Using GPAW 26.7.0 and SCAN, the minimum direct gap of 13 crystals that contain aluminium is calculated one candidate at a time until a value of 1.087 eV within 0.100 eV is found. Before these calculations, the structures were relaxed with LDA.

The mean atomic mass is already known for each candidate and is listed below.

| candidate | mean atomic mass (u) |
|---|---|
| LaAl2BiO6 (P4/mmm) | 49.8 |
| YScAlN3 (P3m1) | 33.8 |
| AlGa2P3 (Cc) | 43.2 |
| ScAlCu2O4 (P-3m1) | 32.9 |
| ScAlGa2O6 (R3) | 30.7 |
| AlGaIn4As6 (P3m1) | 83.8 |
| Al3AsP2 (P3m1) | 36.3 |
| ScAlInN3 (P3m1) | 38.1 |
| AlGa4In3As8 (R3m) | 78.1 |
| ScAlGa2S6 (R3) | 40.4 |
| LuAl2BiO6 (P4/mmm) | 53.4 |
| AlIn7As2P6 (Pm) | 72.9 |
| AlGa4In3P8 (R3m) | 56.1 |

The choice is guided by earlier results for crystals that contain aluminium, in which a higher mean atomic mass mostly came with a smaller minimum direct gap.

The first candidate is AlGa2P3, with a calculated minimum direct gap of 2.272 eV.

A higher mean atomic mass is sought because the last value is too high. The candidate AlGa4In3P8 (56.1 u) is taken and gives 1.481 eV.

As the last value lies above the target, AlIn7As2P6, with a higher mean atomic mass of 72.9 u, follows. It yields 1.115 eV.

The crystal sought is thereby found, and no further candidates are examined.